Adjustment of biaxial strain in the (110) plane to reach a set strain normal to the plane for Hf2SiGeO8 (I-4)

Calculations with PBE in VASP were used to find at which biaxial strain in the (110) plane the strain normal to the plane of Hf2SiGeO8 (I-4) came to 2.6 %, within 0.2 %. The runs were restricted to the following settings: -3, -1.5, +1.5 and +3 %.

The first run, at -1.5 %, gave 1.2 %. The result up to this point was too low. Because a crystal that is stretched in a plane usually gets thinner across it, the setting was changed to -3 %. This gave 2.7 %. This met the tolerance, and the search stopped after two runs.